Calculations with GPAW at the PW91 level are used to find the share of In replaced by Ga at which InS (single layer) has a band gap of 2.147 eV ± 0.030 eV. The calculations use structures previously relaxed with PBEsol. Calculations are available only at 0, 33.3, 50, 83.3 and 100 %.

At 0 %, the first calculation yields 1.931 eV.

50 % is run second. The first run used an extreme setting and gave too low a value, which leaves only settings on one side. The value for 50 % is 2.287 eV.

A straight line through the last two runs reaches the target at about 30 %. The nearest available setting is 33.3 %, which gives 2.149 eV.

That lies within the tolerance, so no further runs are made.

Table of runs, in the order performed:

```
share replaced (%)  band gap (eV)
0                           1.931
50                          2.287
33.3                        2.149
```